We seek the share of Ta replaced by Nb at which Ta2O5 (Pbam) has a band gap of 2.781 eV (tolerance 0.030 eV). The band gap is calculated with PBE, using CP2K 2026.2. Restrict the search to 0, 25, 50, 75 and 100 %, since these are the only settings at which runs can be carried out.

The first run, at 0 %, gives 2.938 eV. The first run, at the outermost setting, gave a value that is too high. With that, the search can only move in one direction. Next comes 25 %, with a result of 2.769 eV. This falls within the tolerance, which ends the search.